The task was to find which of 12 films with (11-20) faces has a surface energy of 0.543 J/m², within 0.030 J/m². The surface energy was calculated for one candidate at a time with PET-OMat-S+D3(BJ) in UPET.

The table below records the mean nearest-neighbour distance of each candidate, as obtained in earlier calculations.

```
candidate	crystal structure	film	mean nearest-neighbour distance (Å)
AlInSe3(11-20)	R3c	10.0 Å	2.490
Al2GaAsP2(11-20)	P3m1	7.8 Å	2.354
Ga3AsP2(11-20)	P3m1	7.8 Å	2.363
RbKCl2(11-20)	R-3m	9.0 Å	3.105
LiGdSe2(11-20)	R-3m	4.1 Å	2.554
AlGa4Sb5(11-20)	R3m	4.4 Å	2.632
ZnCdTe2(11-20)	P3m1	4.5 Å	2.664
MgZn4Se4S(11-20)	R3m	8.0 Å	2.391
Al2PN(11-20)	R3m	5.2 Å	1.970
In3As2P(11-20)	P3m1	8.6 Å	2.592
Al5As2P3(11-20)	R3m	5.9 Å	2.369
Al2InN3(11-20)	P3m1	9.8 Å	1.896
```

The candidates were ordered using a trend found in earlier results for films with (11-20) faces: those with a larger mean nearest-neighbour distance mostly had a lower surface energy.

The search started with AlInSe3(11-20), which gave 0.469 J/m². To bring the value up, a smaller mean nearest-neighbour distance was needed. MgZn4Se4S(11-20), at 2.391 Å, was calculated and returned 0.550 J/m². The requirement was met, and no further crystals were examined.